I looked for a crystal among 12 crystals that contain magnesium with a mean nearest-neighbour distance of 2.345 Å, within 0.050 Å, calculating the mean nearest-neighbour distance for one candidate at a time with r2SCAN in VASP 6.6.1. Each candidate's mean atomic mass is known in advance, as shown in the table below.

| candidate | mean atomic mass (u) |
|---|---|
| MgZn2Se3 (P3m1) | 65 |
| Rb2Mg2SbP (P4mm) | 62 |
| Mg2Si2GeO8 (C2/m) | 23 |
| Mg2Hg2SeS3 (P3m1) | 78 |
| Mg2AlCuTe4 (I-42m) | 81 |
| MgTiS3 (P1) | 34 |
| MgAl2 (CdI2 type) | 26 |
| MgHg3 (Cu3Au type) | 157 |
| MgZnCd2O4 (Pmmm) | 47 |
| Mg3SbAsP4 (P-43m) | 44 |
| Mg2ZrSnO6 (I4/m) | 35 |
| MgO2 (Pa-3) | 19 |

For crystals that contain magnesium, earlier calculations show that the mean nearest-neighbour distance mostly rises with the mean atomic mass: a higher mean atomic mass usually comes with a larger mean nearest-neighbour distance. This guided my choice.

The first candidate is MgHg3, whose mean nearest-neighbour distance comes out as 3.167 Å.

The value is above the target. Moving to a lower mean atomic mass, I calculated Mg2AlCuTe4, whose mean atomic mass is 81 u, and found 2.666 Å.

Drawing a straight line through the two most recent results gives a mean atomic mass of roughly 32 u. I therefore calculated MgTiS3 (34 u), the nearest candidate left, and obtained 2.371 Å.

This crystal is therefore the one I was looking for.